A target ionisation energy among films that contain cadmium

Among 13 films that contain cadmium, I searched for one whose ionisation energy is 3.036 eV to within 0.100 eV. Each candidate was calculated separately with HSE06@PBE in GPAW 26.7.0. All structures used here had first been relaxed with PBEsol. Earlier calculations provide the band gap for all candidates. I list them here.

| candidate | crystal structure | film | band gap (eV) |
|---|---|---|---|
| CaCdF4(100) | C2/m | 18.7 Å | 6.5 |
| CdSe(10-10) | wurtzite | 14.9 Å | 1.8 |
| Ba2CdAs2(100) | Cmc2_1 | 4.6 Å | 1.6 |
| MgCdS2(11-20) | P3m1 | 6.1 Å | 3.6 |
| SrCdF4(11-20) | R-3m | 5.9 Å | 6.0 |
| ZnCdHgTe3(100) | Imm2 | 4.5 Å | 2.3 |
| Mg3Cd2O5(010) | Immm | 8.9 Å | 3.1 |
| ZnCdSe2(11-20) | R3m | 8.3 Å | 2.5 |
| Cd2TeSe(11-20) | P3m1 | 13.3 Å | 1.8 |
| MgCd2Se3(100) | I-4m2 | 4.3 Å | 3.0 |
| Mg2Cd3O5(110) | – | 9 Å, Mg at the surface | 2.1 |
| ZnCd2Te3(010) | Imm2 | 6.7 Å | 2.3 |
| MgCdTe2(11-20) | P3m1 | 11.4 Å | 2.7 |

Earlier results for films that contain cadmium link the two properties: a larger band gap mostly means a higher ionisation energy. I pick the candidate accordingly. My first calculation was for Mg3Cd2O5(010). It gave 6.247 eV. The result is above the target. Next came CdSe(10-10), with a smaller band gap of 1.8 eV, which gave 6.209 eV. Since the value exceeds the target, I took Ba2CdAs2(100), whose band gap is smaller at 1.6 eV. The result was 2.969 eV. That matches the target of 3.036 eV within the tolerance, so this is the crystal I was after.